The task is to find one of 13 crystals that contain gallium whose estimated Vickers hardness is 4.8 GPa, within 0.2 GPa. The estimated Vickers hardness is obtained from calculations with PET-OMat-S in UPET, made for a single candidate at a time.

The formation energy of each candidate is already known from earlier calculations and is listed in the following table.

```
candidate,formation energy (eV/atom)
Ga5B2N7 (R3m),-0.4222
Ga6SbAs5 (Cm),-0.2806
GaSb (wurtzite),-0.1378
Al2Ga2Sb3P (Cmm2),-0.1943
Ga2SbP (P-4m2),-0.2120
GaIn3Sb2As2 (Pmm2),-0.1587
Al2Ga2SbAs3 (Cmm2),-0.3161
Al3GaIn2P6 (P3m1),-0.4312
AlGa4Sb5 (I-4),-0.1406
Ga6Sb3As2P (Pm),-0.2084
Ga5AsP3N (Imm2),-0.2900
Al2GaBN4 (I-4),-0.9987
Al5Ga3In2Sb10 (Pm),-0.1241
```

Earlier results for crystals that contain gallium show that those with a higher formation energy mostly have a lower estimated Vickers hardness. This guides the choice among the candidates.

For the first candidate, Al5Ga3In2Sb10, the estimated Vickers hardness is found to be 3.8 GPa.

The value is below the target, and the next candidate is therefore GaIn3Sb2As2, whose formation energy of -0.1587 eV/atom is lower. Its result is 3.3 GPa.

That GaIn3Sb2As2 moves the result away from the target runs against the rule of thumb and indicates that more than the formation energy is involved. The search continues from here. Since the result falls short of the target, we turn to a lower formation energy and take Ga2SbP, with -0.2120 eV/atom, which gives 5.5 GPa.

Joining the last two results by a straight line suggests a formation energy of about -0.1950 eV/atom for the target. Among the crystals not yet calculated, Al2Ga2Sb3P, with -0.1943 eV/atom, lies nearest, and its result is 4.7 GPa.

The value lies within the tolerance, so this is the crystal the search was meant to find.